Among 11 crystals of space group C2/m, one is sought whose mean nearest-neighbour distance equals 2.86 Å, to within 0.03 Å. Candidates are calculated one after another with rev-vdW-DF2, using CP2K. The table below gives the mean atomic mass, known in advance, for every candidate.

```
candidate    mean atomic mass (u)
PtMoSe4                       101
Ti2Sn3S10                      51
Hf4Nb3C7                       77
HfMoS4                         67
HfWN2                          98
PbSe                          143
SiGe4                          64
NbSnTe4                       120
ZrHf2Te2Se4                   113
ZrHf3S8                        74
Cu3AgRu2S6                     58
```

In crystals of space group C2/m, a higher mean atomic mass has usually been associated with a larger mean nearest-neighbour distance. This observation, limited to crystals of space group C2/m, guides the order in which candidates are examined.

For PtMoSe4, the first candidate, the mean nearest-neighbour distance is found to be 2.56 Å. Because this value is below the target, the next calculation concerns NbSnTe4, whose mean atomic mass is higher, at 120 u. It returns 2.86 Å. At 2.86 Å, the value obtained for NbSnTe4 meets the target, and the search concludes after two runs.